Search over biaxial strain in the (010) plane for a given band gap of LaAuO2 (Pnnm)

The runs below seek the biaxial strain in the (010) plane at which LaAuO2 (Pnnm) has a band gap of 2.177 eV, within 0.007 eV. All of them were carried out with PBEsol in Quantum ESPRESSO 7.5. Because runs are possible only at 0, +0.5, +1 and +1.5 %, any setting outside this list lies beyond what the data set can address.

The first run, at +1.5 %, gives 2.234 eV. The search began at one end of the settings, where the result turned out too high. Only one direction was left open after that, and the following run, at +0.5 %, gave 2.161 eV.

The results at +0.5 % and +1.5 % bracket the target. The next calculation is therefore done at +1 %, in between, and yields 2.198 eV. Between the neighbouring settings +0.5 % and +1 % the result passes the target of 2.177 eV, but neither of them lands within the tolerance, and no setting satisfies the search. The nearest result belongs to +0.5 %, with 2.161 eV. Interpolating linearly between the two gives an estimate of about +0.72 %.